The question addressed here is which of 13 point defects in crystals that contain hafnium reaches a change in volume per atom of −1.9 %, allowing a deviation of 0.1 %. Candidates were calculated singly with PBE+D3(BJ) in GPAW.

The distance to the site's neighbours of each candidate is known from earlier calculations and is listed in the table below.

<table>
<tr><th>candidate</th><th>crystal structure</th><th>defect</th><th>mean distance to neighbours (Å)</th></tr>
<tr><td>ZrHfS4</td><td>P-3m1</td><td>As-doped, cell of 36 atoms</td><td>2.6658</td></tr>
<tr><td>ZrHfTeS3</td><td>P3m1</td><td>16.7% As</td><td>2.7487</td></tr>
<tr><td>Hf4Te3Se5</td><td>Cm</td><td>20% P</td><td>2.5663</td></tr>
<tr><td>Zr2HfSeS5</td><td>P3m1</td><td>As-doped, cell of 36 atoms</td><td>2.7293</td></tr>
<tr><td>HfO2</td><td>CdI2 type</td><td>Se-doped, cell of 27 atoms</td><td>2.6546</td></tr>
<tr><td>ZrHfSe3S</td><td>P3m1</td><td>Bi-doped, cell of 24 atoms</td><td>3.0291</td></tr>
<tr><td>ZrHfTe3Se</td><td>P3m1</td><td>Sb-doped, cell of 36 atoms</td><td>2.8698</td></tr>
<tr><td>HfPt2Te5Se</td><td>P3m1</td><td>Bi-doped, cell of 36 atoms</td><td>2.7761</td></tr>
<tr><td>Zr2HfSe6</td><td>P-3m1</td><td>25% Nb</td><td>2.6392</td></tr>
<tr><td>Hf2TeSe2S</td><td>P3m1</td><td>25% Cl</td><td>2.6787</td></tr>
<tr><td>ZrHfTeSeS2</td><td>Pm</td><td>Cl-doped, cell of 24 atoms</td><td>2.6764</td></tr>
<tr><td>ZrHf2Se3S3</td><td>P3m1</td><td>V-doped, cell of 36 atoms</td><td>2.4946</td></tr>
<tr><td>HfSe2</td><td>CdI2 type</td><td>5.56% P, −3% biaxial strain in the (0001) plane</td><td>2.5264</td></tr>
</table>

The selection is guided by earlier results for point defects in crystals that contain hafnium: in these, a larger distance to the site's neighbours mostly goes with a larger change in volume per atom.

1. For HfSe2 with 5.56% P, the first candidate, the calculated change in volume per atom is −0.7 %.
2. The value lies above the target. V-doped ZrHf2Se3S3, whose distance to the site's neighbours is smaller at 2.4946 Å, is therefore calculated next and gives −1.9 %.

This crystal meets the target within the tolerance and is the one sought.